We search 12 films that contain oxygen for an electron affinity of 6.4 eV, within 0.2 eV, with one r2SCAN calculation in VASP 6.6.1 per candidate. Values of band gap for all candidates, taken from earlier calculations, are as follows.

```
candidate,crystal structure,film,band gap (eV)
YClO(100),P4/nmm,7.7 Å,5.2
WO3(11-20),P6/mmm,12.4 Å,1.0
TaRhO4(110),I4_1md,9.5 Å,0.8
MgTi2O5(001),Cmcm,15.0 Å,2.7
PdAs2O6(11-20),P-31m,7.3 Å,0.4
PbSO3(010),P2_1/m,8.1 Å,2.9
MgO(10-10),wurtzite,14.3 Å,3.5
TaCrO4(110),I4_1md,7.0 Å,1.7
NbInO4(001),P2/c,7.7 Å,3.1
ZrO2(101),P4_2/nmc,14.7 Å,4.2
LiScO2(001),P4_12_12,4.9 Å,3.7
YAsO4(110),I4_1/amd,10.0 Å,4.3
```

Earlier results for films that contain oxygen show that those with a larger band gap mostly have a smaller electron affinity, which guides the choice. We start with YAsO4(110), whose electron affinity comes out as 3.7 eV. Since the result is too low, we turn to a smaller band gap and take TaCrO4(110) (1.7 eV). It gives 5.2 eV. Too low. The next candidate has a smaller band gap: TaRhO4(110), at 0.8 eV, gives 6.0 eV. This is too low, so a crystal with a smaller band gap follows: PdAs2O6(11-20) (0.4 eV), which gives 6.4 eV. This is within tolerance: PdAs2O6(11-20) gives 6.4 eV, found in four runs.